# Finding the biaxial strain in the (001) plane that gives ZrVW (Imma) a chosen mean nearest-neighbour distance

The target is a mean nearest-neighbour distance of 2.7843 Å for ZrVW (Imma), within 0.0010 Å, and the variable to adjust is the biaxial strain in the (001) plane. Each run was a calculation with PET-MAD-S 1.6 in UPET. The calculations were limited to the settings -1.5, -1, -0.5 and 0 %. Any answer therefore refers to one of these values rather than to a point in between.

I started at 0 %, which gives 2.7986 Å.

It is known that stretching a crystal usually moves its atoms apart. As the result up to this point was too high, this pointed towards −1 %, which gave 2.7841 Å.

As this falls within the tolerance, no further runs were needed.